**Screening of films that contain cadmium for a chosen electron affinity**

Calculations with PBEsol (VASP 6.6.1) were run on one candidate after the other to find which of 14 films that contain cadmium has an electron affinity of 3.78 eV, with a tolerance of 0.08 eV. For reference, the table below lists the mean nearest-neighbour distance of all candidates, taken from earlier calculations.

| candidate | crystal structure | film | mean nearest-neighbour distance (Å) |
|---|---|---|---|
| CdCl2(001) | Pnnm | 7.8 Å | 2.508 |
| KCdSb(100) | P4/nmm | 4.8 Å | 3.032 |
| Cd2SnO4(010) | Pbam | 14.9 Å | 2.115 |
| CdO(11-20) | wurtzite | 5.4 Å | 2.129 |
| HgCdTe2(11-20) | R3m | 9.2 Å | 2.767 |
| CdTe(110) | zinc blende | 13.8 Å | 2.779 |
| MgCd3Se3S(11-20) | R3m | 6.4 Å | 2.527 |
| BaCdSbF(100) | P4/nmm | 6.8 Å | 2.672 |
| MgCd3Se2S2(010) | Cm | 4.2 Å | 2.453 |
| Cd2HgS3(11-20) | P3m1 | 8.3 Å | 2.473 |
| V2Cd2O7(110) | C2/m | 5.4 Å | 1.796 |
| MgZn3CdSe5(100) | Imm2 | 6.1 Å | 2.449 |
| MgCd4Se4S(100) | Imm2 | 4.3 Å | 2.513 |
| MgZn3Cd2S6(10-10) | P31m | 11.7 Å | 2.335 |

Among films that contain cadmium, a larger mean nearest-neighbour distance has mostly gone with a smaller electron affinity in earlier results, and the choice of candidates follows this trend.

The first candidate is V2Cd2O7(110), with a calculated electron affinity of 4.76 eV.

As the value is above the target, CdO(11-20) is chosen next for its larger mean nearest-neighbour distance of 2.129 Å, and it gives 4.97 eV.

With CdO(11-20), the result departs from the target instead of approaching it, so the mean nearest-neighbour distance cannot be the only factor. As the value is above the target, MgCd4Se4S(100) is chosen next for its larger mean nearest-neighbour distance of 2.513 Å, and it gives 3.79 eV.

The search thus ends with this crystal, which meets the target within the tolerance.